The pressure of Co (diamond) depends on the volume per atom, and r2SCAN runs in the unnamed code are used to find where it reaches 24 GPa, within 2 GPa. The set of permitted settings is limited to 12.576, 13.72, 14.863, 15.434 and 16.006 Å³.

At 14.863 Å³, the first run yields −5 GPa. It is known that a smaller volume means a higher pressure. As the value so far is too low, 13.72 Å³ is the appropriate next setting. It yields 7 GPa. From the last two runs, a linear estimate places the target at about 12.10 Å³. At 12.576 Å³, the nearest setting available, the result is 25 GPa. This is within the tolerance of the target, and the search ends after three runs.